**On the thickness of a film with (110) faces at which CdO (zinc blende) attains a prescribed band gap**

At what thickness of a film with (110) faces does the band gap of CdO (zinc blende) come to 1.472 eV, within a tolerance of 0.040 eV? This is settled by calculations at the HSE06 level in VASP. Structural relaxation had been carried out in advance with LDA. Calculations are, however, available only at 3.5, 7.1, 10.6 and 14.2 Å, so the answer must be drawn from these settings alone.

A first calculation at 14.2 Å produces 1.318 eV.

10.6 Å is taken next, because the first run, made at the outermost setting, returned a value that was too low and so left only one direction open. The value at 10.6 Å is 1.483 eV. The target of 1.472 eV is thereby met to within the tolerance, and the search stops here.